## Finding the strain along [010] under uniaxial stress that gives Si2GeSnO8 (P2/m) its wanted band gap

At which strain along [010] under uniaxial stress does the band gap of Si2GeSnO8 (P2/m) reach 3.794 eV, within 0.010 eV? Calculations with HSE06@PBE in GPAW answer this. PBE provides the relaxed crystal structures that these calculations start from. The available runs use 0, +1, +2 and +3 %, and nothing lies in between.

We start at +2 % and obtain 3.867 eV. We need a second point, because the value is too high and one run does not show the way. At +1 % we get 3.940 eV. A linear estimate gives about +3.0 %. Since +3 % is the nearest available setting, we run it and get 3.794 eV. That is close enough to the target of 3.794 eV, and the search ends here.